At which strain along [1-100] under uniaxial stress does the volume per atom of GaN (wurtzite) reach 11.31 Å³, within 0.01 Å³? Calculations with PET-MAD-S 1.6 in UPET can answer this. Runs were possible at a fixed set of settings only. These were -1, 0, +1 and +2 %.

We start at 0 %. The result is 11.37 Å³.

The current value is too high. Here the physics helps, since stretching a crystal usually gives it more volume. The next setting is therefore -1 %. It gives 11.31 Å³. The value is within the tolerance. No further runs are needed.